# AlIn2SbAs2 (P3m1): finding the biaxial strain in the (0001) plane for a given volume per atom

For AlIn2SbAs2 (P3m1), which biaxial strain in the (0001) plane gives a volume per atom of 29.08 Å³, within 0.06 Å³? Each run is a PBEsol calculation in VASP. The set of possible settings is fixed. It consists of -1.6, -0.8, 0, +0.8 and +1.6 %.

At 0 %, the first run gives 28.40 Å³. Because stretching a crystal usually gives it more volume and the current value is too low, the next setting to try is +0.8 %. This yields 28.72 Å³. A straight line through the last two runs reaches the target at about +1.70 %. The nearest available setting is +1.6 %. It gives 29.04 Å³. The target was 29.08 Å³. This result is within the tolerance, so the search ends.

Below is every run from the text above, in the order of calculation.

\begin{tabular}{lr}
\hline
strain (\%) & volume per atom (Å³) \\
\hline
0 & 28.40 \\
0.8 & 28.72 \\
1.6 & 29.04 \\
\hline
\end{tabular}